Which of 8 crystals that contain lithium has an electronic permittivity of 4.048, within 0.050? We calculate the electronic permittivity one candidate at a time with RPBE+D3 in VASP. Earlier calculations give the following values of band gap for the candidates:

```
candidate     structure  band gap (eV)
LiCl          rock salt           6.51
LiBr          rock salt           5.17
Li2Te      antifluorite           2.58
LiBr          NiAs type           5.05
LiF           rock salt           9.04
LiI           NiAs type           4.38
Li2BrCl          P4/mmm           5.73
LiCl          NiAs type           6.40
```

For crystals that contain lithium, earlier results show that the electronic permittivity is mostly lower where the band gap is larger. We let this guide the search.

1. We start with LiBr (rock salt). Its electronic permittivity comes out as 3.365.
2. That's too low, so next is a crystal with a smaller band gap: LiI, at 4.38 eV. It gives 4.081.

This crystal meets the target, and the search ends after two runs.